I look for a maximum zone-centre phonon frequency without LO shift of 498.7 cm⁻¹, within 10.0 cm⁻¹, among 15 crystals that contain selenium. The calculations are done with PET-OMAD-S+D3(BJ) in UPET, one crystal at a time. I start from the mean nearest-neighbour distance of the candidates, which is known from earlier calculations:

| candidate | mean nearest-neighbour distance (Å) |
|---|---|
| Be2SeS (I-42d) | 2.1109 |
| BiSb3Te4Se2 (Pm) | 2.9536 |
| Zn5PbTe3Se3 (P3m1) | 2.5219 |
| Cd2TeSe (P-4m2) | 2.6601 |
| Mo4TeSe3S4 (P3m1) | 2.4395 |
| MgZn5Se6 (Pmm2) | 2.4238 |
| Al2SeS (P-3m1) | 2.3672 |
| Cd3TeSe2 (Cmc2_1) | 2.6361 |
| SiSe2 (P6_222) | 2.2857 |
| Hg2TeSe (R3m) | 2.6641 |
| Zn5Te3Se2 (I-4m2) | 2.5013 |
| MgZn2SeS2 (P3m1) | 2.3323 |
| RbMg2AsSe (I-4m2) | 2.6428 |
| Cu2ZnSnSe4 (I-4) | 2.3894 |
| Al4Se3S (P3m1) | 2.4010 |

For crystals that contain selenium, I know from earlier results that the maximum zone-centre phonon frequency without LO shift mostly falls as the mean nearest-neighbour distance rises. Where I need a lower maximum zone-centre phonon frequency without LO shift, I pick a candidate whose mean nearest-neighbour distance is larger. The first candidate is MgZn2SeS2. It gives 370.7 cm⁻¹. Too low, then. I move to Be2SeS, whose mean nearest-neighbour distance is smaller at 2.1109 Å, and get 643.9 cm⁻¹. Drawing a straight line through the two latest points, I expect the target at a mean nearest-neighbour distance of about 2.2286 Å. I take SiSe2, at 2.2857 Å, the nearest one left, and obtain 494.8 cm⁻¹. That is within the tolerance, so this is the crystal I was looking for.